This search looks for the strain along [001] under uniaxial stress at which the band gap of LiBiTeSe (Pmn2_1) equals 1.912 eV within 0.010 eV. Each run is a PBE0@PBE calculation in GPAW. For the structures, I used the result of a relaxation with PBEsol done before these runs. The workflow only runs at a fixed set of settings, so I can choose among 0, +1, +2 and +3 % and no other values.

The run at +3 % comes first and gives 2.026 eV. Because the first run, at the end of the range, gave a value that was too high, I could only move in one direction. I chose +2 % and obtained 2.002 eV. The last step went the right way but not far enough, so I run further on at 0 %. It gives 1.807 eV. Drawing a straight line through the last two points, I expect the target at about +1.1 %. The run at +1 %, the nearest setting, gives 1.919 eV. With that, the target is met and no further runs are needed.

The following table gives the complete sequence of runs, in the order I ran them.

```
strain (%)  band gap (eV)
3                   2.026
2                   2.002
0                   1.807
1                   1.919
```